To find a crystal among 8 crystals of space group Im-3 that contain antimony whose density is 9.30 g/cm³, within 0.07 g/cm³, we run PET-OMAD-S calculations in UPET 0.3.1 for one candidate at a time.

For each candidate, the mean atomic mass is known in advance, as listed here.

```
candidate	mean atomic mass (u)
LaRu4Sb12	118
CaOs4Sb12	133
CoSb3	106
RhSb3	117
LaOs4Sb12	139
SrOs4Sb12	136
YOs4Sb12	136
IrSb3	139
```

For crystals of space group Im-3 that contain antimony, a higher mean atomic mass mostly goes with a higher density, as earlier results show. We use this to choose among the candidates.

A first calculation for LaRu4Sb12 yields a density of 8.38 g/cm³. This is too low, so we turn to a crystal with a higher mean atomic mass: CaOs4Sb12, with 133 u. It gives 9.29 g/cm³. This is the crystal that was sought, so the search ends here.